The aim here is to find the thickness of a film with (10-10) faces at which BN (wurtzite) has a mean nearest-neighbour distance of 1.4969 Å, give or take 0.0050 Å. Each run uses PBEsol in Quantum ESPRESSO. For this, the options are 6.6, 8.8, 11 and 13.2 Å, with nothing outside that list.

The first run, at 11 Å, gives 1.5095 Å. That is above the target, and a single run does not show which way to move, so a second run is made at 13.2 Å. It gives 1.5179 Å.

The last step went the wrong way, so the next run is at 8.8 Å, on the other side. It gives 1.4969 Å. This is close enough to 1.4969 Å, and the search ends.